Our task is to find the pressure at which Al3SbAsP (P3m1) has a lattice parameter c of 10.0240 Å, within 0.0200 Å. We shall do this by running PBE calculations in VASP 6.6.1. We are limited to a fixed set of settings here, namely 0, 2, 4, 6 and 8 GPa, so no other values can be chosen.

At 0 GPa, the first run comes out at 10.1116 Å.

So far the value is too high. Since pressure usually shortens the lattice parameters, the next setting to try is 2 GPa, which gives 10.0172 Å.

That falls within the tolerance, and the search is complete.